**Setting the share of Si replaced by Sn for a target mean nearest-neighbour distance in Si (diamond)**

Calculations with MACE-MPA-0 in MACE 0.3.16 are used to find the share of Si replaced by Sn at which the mean nearest-neighbour distance of Si (diamond) comes to 2.84 Å, within 0.02 Å. The available runs cover 0, 12.5, 50, 75 and 100 % and nothing in between.

A first run at 75 % returns 2.68 Å.

The result lies below the target, and one run cannot tell whether to raise or lower the setting. A second run at 100 % probes this and gives 2.85 Å.

This lies close enough to the target to end the search.